Target: a density of 6.690 g/cm³, within 0.400 g/cm³, for one of 12 crystals that contain germanium. Calculations are done one at a time with rSCAN in VASP.

Candidates with their known mean atomic mass:

```
candidate,structure,mean atomic mass (u)
Pd3Ir3Si2Ge,P-6,114
TiGe,zinc blende,60
PdIrGe,P4/nmm,124
GeBiSbSe4,I-4m2,103
GeBiSbS4,I-4m2,76
MgGeCS,Pmm2,35
GeSb2Te2Se2,R-3m,104
GeSe,CsCl type,76
TaGe,Cmmm,127
Ge3N4,P6_3/m,39
Si7Ge3Sn2,P3m1,54
LaIrGe3,I4mm,110
```

Earlier results for crystals that contain germanium show that those with a higher mean atomic mass mostly have a higher density. This guides the choice.

1. The first calculation, for GeSe, gives 6.087 g/cm³.
2. To bring the value up, GeBiSbSe4 is chosen (mean atomic mass 103 u, higher). Result: 6.364 g/cm³.

Close enough to 6.690 g/cm³, so this crystal is the answer. Stopped after two runs.